**Screening films that contain titanium for a chosen density of states near the Fermi level**

The question is which of 9 films that contain titanium has a density of states near the Fermi level of 0.65 states/eV per atom, within 0.02 states/eV per atom. The density of states near the Fermi level is calculated with PBE in VASP, one candidate at a time. Earlier calculations supply the mean nearest-neighbour distance of the candidates, which the table below collects.

\begin{tabular}{lrrr}
\hline
candidate & crystal structure & film & mean nearest-neighbour distance (Å) \\
\hline
TiNiSi2(100) & – & 8 Å, Ti at the surface & 2.4027 \\
TiAgPd2(100) & Pmmn & 6.9 Å & 2.6863 \\
TiCuSb(10-10) & P6\_3/mmc & 7.8 Å & 2.6657 \\
TiPd3(0001) & P6\_3/mmc & 4.5 Å & 2.5392 \\
TiZnNiCu(110) & P4mm & 8.6 Å & 2.4799 \\
ZrTi4N5(001) & Immm & 22.9 Å & 2.0998 \\
Ti2AlGa(110) & P4/mmm & 6.0 Å & 2.7745 \\
Ti2Si3Ge(100) & C2 & 4.2 Å & 2.4668 \\
TiSb2(101) & I4/mcm & 8.8 Å & 2.8032 \\
\hline
\end{tabular}

In films that contain titanium, as earlier results show, the density of states near the Fermi level mostly rises with the mean nearest-neighbour distance, being higher where the mean nearest-neighbour distance is larger, and the choice follows this.

1. The first candidate is TiZnNiCu(110), with a density of states near the Fermi level of 0.77 states/eV per atom.
2. Since the result lies above the target, the next candidate should have a smaller mean nearest-neighbour distance. The choice is TiNiSi2(100) (2.4027 Å), giving 0.47 states/eV per atom.
3. Drawn through the last two results, a straight line meets the target at a mean nearest-neighbour distance of about 2.4490 Å. Nearest among those left is Ti2Si3Ge(100), at 2.4668 Å. It yields 0.64 states/eV per atom.

This crystal matches the target, and the search ends here.